We want to find the strain along [100] under uniaxial stress at which AlCuCl4 (P2/m) has a transverse strain of −0.10 %, to within 0.01 %, using PBE+D3(BJ) calculations in GPAW. Calculations are available only at the following settings: -2.4, -1.2, +1.2 and +2.4 %.

The search opens with a run at −2.4 %, which gives 0.13 %. The value so far is too high. Since a crystal that is stretched in one direction usually shrinks across it, the next setting to try is +1.2 %, which gives −0.06 %. A linear estimate from the last two points puts the target near +2.0 %, so we run at +2.4 %, the closest setting, and obtain −0.10 %. This is within the tolerance, so the search ends here after three runs.